### Which of the crystals that contain antimony reaches the wanted density?

This page follows a search among 9 crystals that contain antimony for a density of 6.013 g/cm³, within 0.100 g/cm³. Each candidate gets its own r2SCAN calculation in VASP. We start from the mean atomic mass, already known for all candidates:

```
candidate,mean atomic mass (u)
Al8Sb3P2N3 (P3m1),42.8
MgSb2C2 (P-3m1),58.4
InPd2Sb (Pmn2_1),112.4
Ga6InSb7 (R3m),99.0
AlBSbAs (Pm),58.6
In2CdGeSb4 (I-42m),112.7
AlGa2Sb3 (C2/m),88.6
Al3SbAs2 (C222),58.8
AlIn3Sb2N2 (Cmm2),80.4
```

Earlier results for crystals that contain antimony show that those with a higher mean atomic mass mostly have a higher density. We use this to guide the choice.

For Al8Sb3P2N3, the first candidate, we get 3.887 g/cm³.

Since the value is too low, we try AlIn3Sb2N2, which has a higher mean atomic mass (80.4 u). It gives 6.017 g/cm³.

This crystal meets the target of 6.013 g/cm³, so the search ends after two runs.